Which of 12 crystals of two elements has a volume per atom of 35.7 Å³, within 1.0 Å³, is determined by calculating the volume per atom for one candidate at a time with PBE+SOC in VASP.

The mean atomic mass is already known for each candidate and is listed below.

| candidate | mean atomic mass (u) |
|---|---|
| CsI (CsCl type) | 130 |
| NiSb (rock salt) | 90 |
| InAs (zinc blende) | 95 |
| PbTe (CsCl type) | 167 |
| ZrB2 (P6/mmm) | 38 |
| CdTe (zinc blende) | 120 |
| Li2Se (antifluorite) | 31 |
| InSb (zinc blende) | 118 |
| HfB2 (P6/mmm) | 67 |
| InP (zinc blende) | 73 |
| SnO (zinc blende) | 67 |
| RbBr (CsCl type) | 83 |

Earlier results for crystals of two elements show that those with a higher mean atomic mass mostly have a larger volume per atom. For crystals of two elements, this is used to guide the choice.

1. The volume per atom of ZrB2, taken first, comes out as 10.3 Å³.
2. A higher mean atomic mass is sought because the last value is too low. The candidate CdTe (120 u) is taken and gives 36.3 Å³.

The target of 35.7 Å³ is met, so this is the crystal that was looked for.